Finding the pressure that gives V6As5P (P-62m) the wanted lattice parameter a

The target is a lattice parameter a of 5.619 Å for V6As5P (P-62m), within 0.005 Å. I varied the pressure and calculated each setting with SevenNet-0 in SevenNet. I can only run it at 0, 1.5, 3 and 6 GPa.

Starting at 0 GPa, I got 5.679 Å.

The current value is too high. The relevant fact here is that pressure usually shortens the lattice parameters. Following it, the next setting is 3 GPa. That run gives 5.619 Å.

That result meets the target within the tolerance. No further runs are needed.